Among 10 crystals that contain barium, we are looking for one whose bulk modulus is 39.43 GPa, to within 6.00 GPa. Each candidate is calculated in turn with PBEsol in the unnamed plane-wave code. Here are the values of formation energy for the candidates, known from earlier calculations.

| candidate | formation energy (eV/atom) |
|---|---|
| Ba2HfTaO6 (Fm-3m) | −3.20 |
| BaW2O6 (C2/m) | −2.42 |
| BaLi2GeSe4 (I-42m) | −1.16 |
| BaCuSn3 (I4mm) | −0.46 |
| Ba2MnCrO6 (P4/mmm) | −2.33 |
| Ba2NbBiO6 (P4/mmm) | −2.41 |
| Ba2InOsO6 (Fm-3m) | −2.02 |
| BaAl2 (P4/nmm) | −0.26 |
| BaSrZrTiO6 (Pmmm) | −3.28 |
| Ba2TaRuO6 (Fm-3m) | −2.58 |

Among crystals that contain barium, a higher formation energy usually goes with a lower bulk modulus, according to earlier results. This helps us decide which candidate to try next. First up is Ba2NbBiO6. Its bulk modulus is 120.61 GPa. Too high. The next candidate should have a higher formation energy, so we pick BaLi2GeSe4, with −1.16 eV/atom, and get 36.37 GPa. That makes this crystal the one we wanted, and the search is done.